Tuning BiSbSe3 (R3m) to a set volume per atom through the pressure

This entry searches for the pressure at which BiSbSe3 (R3m) has a volume per atom of 25.198 Å³, within 0.200 Å³. All runs use r2SCAN in VASP. Runs are available only at 0, 2, 4 and 8 GPa.

First run: 2 GPa, giving 25.905 Å³. The value is too high, and pressure lowers the volume per atom. So 4 GPa comes next. It gives 25.086 Å³. This meets the target of 25.198 Å³. No further runs. For exactly 25.198 Å³, interpolation between runs gives about 3.73 GPa.